Screening crystals that contain indium for a target formation energy

The aim is to identify, among 15 crystals that contain indium, a crystal whose formation energy is -1.33 eV/atom within 0.06 eV/atom. Candidates are calculated sequentially with PBE, using VASP. The candidates and their volume per atom, known from earlier calculations, are as follows.

```json
[
  {"candidate": "AlGaIn2As3N (Pm)", "volume per atom (Å³)": 22.654},
  {"candidate": "GaIn3N4 (Pm)", "volume per atom (Å³)": 14.944},
  {"candidate": "In5Sb3As2 (R3m)", "volume per atom (Å³)": 33.723},
  {"candidate": "Y4Sc2GaInN8 (Pm)", "volume per atom (Å³)": 13.109},
  {"candidate": "In3SbAs2 (Cm)", "volume per atom (Å³)": 31.879},
  {"candidate": "In5As4P (I-4m2)", "volume per atom (Å³)": 28.977},
  {"candidate": "Y4Sc2AlInN8 (Pm)", "volume per atom (Å³)": 12.949},
  {"candidate": "Ga2InCuO4 (P-6m2)", "volume per atom (Å³)": 12.342},
  {"candidate": "Al2In3SbAs4 (R3m)", "volume per atom (Å³)": 28.366},
  {"candidate": "GaIn2SbP2 (I4mm)", "volume per atom (Å³)": 22.875},
  {"candidate": "InAuSb2 (P3m1)", "volume per atom (Å³)": 32.798},
  {"candidate": "Al3InAs3P (Pmm2)", "volume per atom (Å³)": 24.175},
  {"candidate": "AlGa2InAs2N2 (Pc)", "volume per atom (Å³)": 18.048},
  {"candidate": "BaSrTaInO6 (I4/mmm)", "volume per atom (Å³)": 14.553},
  {"candidate": "InCu3AuBi (P-6m2)", "volume per atom (Å³)": 18.798}
]
```

The selection relies on a trend seen in earlier results for crystals that contain indium: a larger volume per atom mostly accompanies a higher formation energy.

Starting with InAuSb2, the calculated formation energy is 0.06 eV/atom. The result is too high. The next candidate therefore has a smaller volume per atom: InCu3AuBi, at 18.798 Å³, which gives 0.20 eV/atom. The result for InCu3AuBi moved away from the target, contrary to the rule of thumb, so the volume per atom alone does not determine the outcome. The search continues. As the result lies above the target, Ga2InCuO4 is chosen next for its smaller volume per atom of 12.342 Å³. It yields -1.37 eV/atom. The result agrees with the target of -1.33 eV/atom within the tolerance, and this crystal is therefore the one that was sought.